Sought: the biaxial strain in the (111) plane that brings the mean nearest-neighbour distance of NbNiSi (half-Heusler) to 2.4098 Å, within 0.0020 Å. Each run uses PBEsol in VASP 6.6.1. The choice is limited to -2.25, -1.5, -0.75 and 0 %, since calculations are possible at these settings and at no others.

The first run, at 0 %, gives 2.4361 Å.

It is known that stretching a crystal usually moves its atoms apart. Because the current value is too high, the next run used -0.75 % and obtained 2.4230 Å.

A straight line through the last two runs reaches the target at about -1.51 %. The nearest available setting, -1.5 %, gives 2.4100 Å.

Since the result is within the tolerance, the search ends.

Taken together, the runs form the sequence shown in the table below, from first to last.

```
strain (%)  mean nearest-neighbour distance (Å)
0                                        2.4361
-0.75                                    2.4230
-1.5                                     2.4100
```